**Ni3Pb2S2 (R-3m): finding the biaxial strain in the (0001) plane that gives a chosen strain normal to the plane**

I looked for the biaxial strain in the (0001) plane at which the strain normal to the plane of Ni3Pb2S2 (R-3m) hits 2.1 % (tolerance 0.2 %), using r2SCAN in VASP. Runs are only available at -2, -1, +1 and +2 %.

Starting at +1 %: -0.8 %.

Since a crystal that is stretched in a plane usually gets thinner across it and the value so far is too low, -1 % is the next setting to try. It gives 0.9 %.

A linear estimate from the last two runs points to about -2.4 %, so I ran the nearest setting, -2 %: 2.1 %.

Close enough to 2.1 %, so that ends the search after three runs.